Locating a target band gap within crystals that contain calcium

The band gap of 11 crystals that contain calcium is computed candidate by candidate at the rev-vdW-DF2 level in VASP until a value of 2.34 eV within 0.20 eV is obtained.

Below, the candidates are given with the formation energy known from earlier calculations.

```
candidate    structure  formation energy (eV/atom)
CaSiTe3            R3m                      −0.425
Ca3SnI8           P3m1                      −1.681
CaZnGeAs2        P-6m2                      −0.419
CaFeCO2         P4/mmm                      −0.948
Ca2SO            P-4m2                      −2.149
Ca2MgSe3          Immm                      −1.812
Ca2MgS3           Immm                      −2.076
CaSe4S          Pmn2_1                      −0.433
CaCl2             R-3m                      −2.588
Ca3Cu2Cl2O4     I4/mmm                      −2.179
Ca2MgO3           Immm                      −3.052
```

The choice of candidates is guided by earlier results for crystals that contain calcium, in which those with a higher formation energy mostly show a smaller band gap.

Calculation of the first candidate, CaCl2, gives 5.10 eV.

The result lies above the target, and the next candidate is therefore CaFeCO2, whose formation energy is higher at −0.948 eV/atom. A value of 0.00 eV is obtained.

The target is estimated at a formation energy of about −1.700 eV/atom by a straight line through the last two points, and Ca3SnI8, with −1.681 eV/atom, is the closest remaining choice. It gives 2.07 eV.

Linear estimation based on the last two results indicates a formation energy of roughly −1.777 eV/atom. The candidate nearest to this, Ca2MgSe3 at −1.812 eV/atom, results in 2.24 eV.

With this value, the target of 2.34 eV is reached, and this crystal was taken as the answer after four runs.